# Adjusting the biaxial strain in its plane to reach a set electron affinity in WMoTe2S2 (single layer)

Using HSE06@PBE in GPAW, we determined the biaxial strain in its plane required for the electron affinity of WMoTe2S2 (single layer) to equal 3.81 eV within 0.02 eV. Prior to these calculations, all structures were relaxed with r2SCAN. Runs are available at 0, +1, +2 and +3 % and at no other settings.

The first run was performed at +1 % and gave 3.65 eV. The result lies below the target. To establish the trend, a second point was calculated at 0 %, giving 3.50 eV. A straight line through the last two points reaches the target at about +2.1 %. The nearest available setting is +2 %, which gave 3.80 eV. The result is within the tolerance, and no further runs were needed. In total the search took three runs.